Target: a lattice parameter a of 4.6306 Å for CdTe (wurtzite), within 0.0030 Å. Setting varied: pressure. Method: PBE in Quantum ESPRESSO. Keep in mind that the calculations are available at 0, 0.5, 1 and 1.5 GPa and at no other settings.

The first run, at 0 GPa, gives 4.6724 Å.

At this point the result is too high. It is known that pressure usually shortens the lattice parameters. Following that, the next run uses 0.5 GPa, and the value there is 4.6506 Å.

Drawing a straight line through the last two results, the target falls at about 0.96 GPa. The nearest setting we can use is 1 GPa. It gives 4.6302 Å.

That meets the target within the tolerance, which ends the search after three runs.

All of the runs discussed so far are summarised below, in the order in which they were performed.

| pressure (GPa) | a (Å) |
|---|---|
| 0 | 4.6724 |
| 0.5 | 4.6506 |
| 1 | 4.6302 |